# Selecting films that contain selenium by electron affinity

Calculations with PBE in VASP 6.6.1, done one candidate at a time, are used to find which of 13 films that contain selenium has an electron affinity of 3.72 eV within 0.05 eV. Each candidate's band gap, taken from earlier calculations, is shown in the following table.

```
candidate           crystal structure    film  band gap (eV)
Mg2SeS(11-20)                    P3m1  10.3 Å           2.93
AgSbTeSe(11-20)                  P3m1   4.2 Å           1.69
SrSnSe2(11-20)                   R-3m   4.4 Å           2.06
SnSeS(110)                       Imma  13.5 Å           0.48
TlBiSe2(11-20)                   R-3m   8.6 Å           1.18
Zn5TeSe2S2(11-20)                 R3m   6.1 Å           2.06
Pb3Se2S(001)                     Immm  19.6 Å           0.32
Zn5Te2SeS2(010)                  Imm2   8.2 Å           1.42
Zn2CdSe3(11-20)                  P3m1   4.2 Å           2.16
GeSe2(110)                      I-42d  12.8 Å           1.45
Cd2HgSeS2(11-20)                 P3m1   6.4 Å           1.31
MgCd3Te2Se2(11-20)               P3m1   4.5 Å           2.34
Ga2Se3(010)                        Cc  12.0 Å           1.28
```

For films that contain selenium, earlier results show that the electron affinity is mostly smaller where the band gap is larger. This rule guides which candidate comes next.

The first candidate is GeSe2(110), with an electron affinity of 4.66 eV. With the result too high, MgCd3Te2Se2(11-20) is chosen for its larger band gap of 2.34 eV. It returns 3.45 eV. Joining the two latest results by a straight line points to a band gap of roughly 2.14 eV. Zn2CdSe3(11-20), with 2.16 eV, is nearest among those left and yields 3.67 eV. The search ends here, since this crystal meets the target of 3.72 eV.